This search looked for a crystal among 10 crystals of four elements whose isotopically pure lattice thermal conductivity at 300 K was 30 W/(m K) to within 1 W/(m K). Each candidate was calculated separately with PET-OMat-S+D3(BJ) in UPET.

Earlier calculations had already given Debye temperature for every candidate. These values are listed below.

| candidate | elastic Debye temperature (K) |
|---|---|
| Zn3HgSeS3 (R3m) | 259 |
| YScIn2N4 (R3m) | 549 |
| Zn2HgTe2Se (I-4m2) | 190 |
| AlGa2P2N (Cm) | 500 |
| Al2InAsP2 (I-4m2) | 372 |
| Zn3BeSeS3 (R3m) | 372 |
| Al2BAsP2 (I-4m2) | 519 |
| LiGeBS4 (I-4) | 360 |
| AlGa2AsP2 (Cm) | 405 |
| TlAgHg2Te4 (I-42m) | 134 |

In earlier results for crystals of four elements, a higher isotopically pure lattice thermal conductivity at 300 K was mostly found where the Debye temperature was higher. This trend guided the search.

1. For the first candidate, TlAgHg2Te4, the calculated isotopically pure lattice thermal conductivity at 300 K was 1 W/(m K).
2. Since the last result fell short of the target, AlGa2P2N was tried next, as its Debye temperature of 500 K was higher. It gave 30 W/(m K).

This crystal met the tolerance, and the search ended with it. In total, two runs were made.